**Search over strain along [100] under uniaxial stress for a target density of Ba2CaHf3O9 (Amm2)**

Calculations with PET-OMAD-S in UPET were used to find the strain along [100] under uniaxial stress giving Ba2CaHf3O9 (Amm2) a density of 7.81 g/cm³, within 0.01 g/cm³. No runs were possible between or beyond the listed settings, which were -2.4, -1.2, 0, +1.2 and +2.4 %.

The first run, at −1.2 %, gave 7.88 g/cm³. With the value so far too high, the search moved to the side indicated by the physics, because stretching a crystal usually lowers its density. The run at 0 % gave 7.83 g/cm³. The last step had gone the right way but not far enough, so the next run was made further on, at +1.2 %. It gave 7.77 g/cm³. Between the neighbouring settings 0 % and +1.2 % the result passed through 7.81 g/cm³, but no available setting came within the tolerance. The closest result, 7.83 g/cm³, came from 0 %. A linear estimate put the crossing at about +0.4 %.

The following table lists the runs in the order they were made.

| strain (%) | density (g/cm³) |
|---|---|
| −1.2 | 7.88 |
| 0 | 7.83 |
| 1.2 | 7.77 |